**Screening crystals of space group Pm by volume per atom**

We looked for a crystal among 13 crystals of space group Pm whose volume per atom is 13.024 Å³, within 0.500 Å³, calculating one candidate at a time using MACE-MPA-0 in MACE. Below are the candidates with their mean atomic mass, a property known in advance.

| candidate | mean atomic mass (u) |
|---|---|
| Zr3Si4SnS2O14 | 33.0 |
| NiPt3Si4 | 94.5 |
| Zn4Te2SeS | 78.5 |
| Ti2SnPb3O9 | 65.3 |
| MgHfFe2Re2 | 114.5 |
| Ga7SbAs8 | 75.6 |
| ScAl3N4 | 22.7 |
| Ni2PdPtSi3Ge | 72.0 |
| ZnSiH2O4 | 19.9 |
| AlGa2InP2N2 | 46.4 |
| NiIrSiGe | 87.9 |
| LuYAl2O6 | 41.4 |
| Ni5Pd3Si8 | 52.3 |

For crystals of space group Pm, previous calculations suggest a simple rule: where the mean atomic mass is higher, the volume per atom is mostly larger. The next candidate is picked accordingly.

A first calculation for AlGa2InP2N2 yields a volume per atom of 16.704 Å³.

Since the value is too high, the next candidate should have a lower mean atomic mass. That is ScAl3N4, at 22.7 u, and it yields 11.552 Å³.

Drawing a straight line through the two most recent results gives a mean atomic mass of roughly 29.5 u. Among those left, Zr3Si4SnS2O14 (33.0 u) is nearest, and its result is 12.935 Å³.

That matches the target of 13.024 Å³, and the search ends with this crystal.